# Finding the shear strain between [110] and [001] that gives a target mean nearest-neighbour distance for Cu2AgSn (Heusler)

Calculations with r2SCAN in VASP 6.6.1 were used to find the shear strain between [110] and [001] at which the mean nearest-neighbour distance of Cu2AgSn (Heusler) is 2.679 Å, within 0.004 Å. The setting can only take the values 0, +1.5, +3 and +4.5 %.

I began at 0 % and got 2.730 Å.

Result of the first run is too high, and it was taken at the outermost setting. The search therefore continues on the only side left, with +3 %, giving 2.690 Å.

The last two runs, joined by a straight line, reach the target at roughly +3.8 %. At +4.5 %, the nearest possible setting, the result is 2.669 Å.

The search ends without a setting inside the tolerance. 2.679 Å lies between the results of the neighbouring settings +3 % and +4.5 %. Of the two, +4.5 % is closer, with 2.669 Å. Drawing a straight line between both results gives about +3.8 % at the target.